## Finding the share of In replaced by Al that gives InN (wurtzite) a chosen longitudinal speed of sound

For InN (wurtzite), I searched for the share of In replaced by Al that gives a longitudinal speed of sound of 6.0 km/s within 0.2 km/s, using calculations with PBEsol in VASP. The settings available to me were 0, 25, 50, 75 and 100 %, and no others.

At 50 %, where I began, the value came out as 7.0 km/s.
The first result was too high. To see which direction would bring it down, I also calculated at 100 % and got 10.5 km/s.
Using the last two runs for a linear estimate, I expected the target at roughly 36 %. At 25 %, the closest setting I had, the result was 6.1 km/s.
The result is within the tolerance, which ended the search after three runs.